### Search over strain along [100] under uniaxial stress for a wanted volume per atom of Co2WMoO8 (P2)

Using UPET with PET-OMat-S, the search determines the strain along [100] under uniaxial stress at which the volume per atom of Co2WMoO8 (P2) equals 11.140 Å³, within a tolerance of 0.008 Å³. Runs are possible only at the following settings: -3.6, -2.4, -1.2 and 0 %.

A first calculation at 0 % yields 11.299 Å³. The latest result is too high. The next setting is taken from the side indicated by the fact that stretching a crystal usually gives it more volume, so the search proceeds to -2.4 %, where the value is 11.192 Å³. From the last two points, a linear estimate places the target at roughly -3.6 %. The run at -3.6 %, the closest setting on offer, returns 11.138 Å³. The result is within the tolerance, so the workflow accepts it and stops the search.